The pressure at which MgGeN2 (R3m) reaches the wanted volume per atom

In this part we want to find the pressure at which the volume per atom of MgGeN2 (R3m) reaches 11.27 Å³, within 0.05 Å³. To answer this we ran calculations with PBEsol+D3(BJ) in SIESTA. Our choice was restricted to the settings we could actually run, which were 0, 5, 10 and 15 GPa.

At 0 GPa, the result is 11.98 Å³. Since pressure lowers the volume per atom and our value was too high, it made sense to try 10 GPa next. That run gave 11.24 Å³. That lies within the tolerance of the target, so no more runs are needed. Interpolated from our runs, the setting for exactly 11.27 Å³ is about 9.59 GPa.